# Setting the Fermi velocity of ScRu (CsCl type) by varying the biaxial strain in the (001) plane

Calculations with PBE in Quantum ESPRESSO are used to find a biaxial strain in the (001) plane for ScRu (CsCl type). At that setting, the Fermi velocity should equal 5.03 ×10⁵ m/s within 0.01 ×10⁵ m/s. Calculations are available only at the following settings: -1.5, -0.75, 0, +0.75 and +1.5 %.

A first calculation at +0.75 % yields 4.92 ×10⁵ m/s.

So far the value is too low. To learn which way to go, we calculate at 0 % as well. This gives 4.99 ×10⁵ m/s.

A straight line through the two latest results suggests about -0.43 %. Since -0.75 % is the nearest setting, we run there. It gives 5.03 ×10⁵ m/s.

That value falls within the tolerance, and the search stops here.